## Progress on finding the thickness of a film with (11-20) faces that gives CdS (NiAs type) the wanted band gap

Using PBE in CP2K 2026.2, we searched for the thickness of a film with (11-20) faces that brings the band gap of CdS (NiAs type) to 1.528 eV, with a tolerance of 0.040 eV. The set of settings we were able to run comprises 3.8, 7.6, 11.5 and 15.3 Å and nothing else.

A first run at 3.8 Å yielded 1.898 eV. Since the first result was too high and had come from a setting at the edge of the range, every remaining candidate lay on a single side of it. The search moved to 7.6 Å, and this run gave 1.535 eV. This lies within the tolerance, so the search ended here after two runs.